ZnO (zinc blende): setting the Debye temperature by changing the share of Zn replaced by Cd

At which share of Zn replaced by Cd does the Debye temperature of ZnO (zinc blende) reach 329 K, within 8 K? Calculations with SevenNet-l3i5 in SevenNet 0.13.0 answer this. Only the values 0, 25, 50, 75 and 100 % can be sampled in the calculations.

The starting point is 75 %. It gives 257 K. Too low so far. To find the direction, a second run is made at 50 %, giving 288 K.

A linear estimate from the last two runs puts the target near 17 %. The closest setting is 25 %. It gives 326 K. This result lies close enough to the target of 329 K. The search stops after three runs.